# Finding the pressure that gives Ga2BP3 (Imm2) a wanted lattice parameter a

We determine the pressure for which the lattice parameter a of Ga2BP3 (Imm2) equals 3.40 Å within 0.01 Å, and we do so by running PBEsol calculations in VASP. For this question, the available settings are 0, 5, 10 and 20 GPa, and we cannot compute any values in between.

The search starts at 0 GPa, where the result is 3.59 Å.

So far the result is too high. We know that pressure usually shortens the lattice parameters. This points to 5 GPa, which yields 3.53 Å.

A straight line through the last two runs reaches the target at about 15.8 GPa. The nearest available setting is 20 GPa, which gives 3.40 Å.

This lies within the tolerance of the target, so the search ends after three runs.

Here are all the runs described above, listed from first to last:

```
pressure (GPa)  a (Å)
0                3.59
5                3.53
20               3.40
```